On the biaxial strain in the (001) plane required for a target minimum direct gap in GaBAs2 (P-4m2)

The question addressed here is at which biaxial strain in the (001) plane the minimum direct gap of GaBAs2 (P-4m2) equals 0.664 eV to within 0.008 eV. Calculations with PBE in CP2K are used to answer it. The available runs are restricted to the settings -1.2, 0, +1.2 and +2.4 %.

Starting at +2.4 %, the calculation returns 0.548 eV.

Because the initial run was made at the extreme setting and its value was too low, the search could continue in one direction only. At 0 % the value is 0.662 eV. This meets the target within the tolerance, and the search is concluded.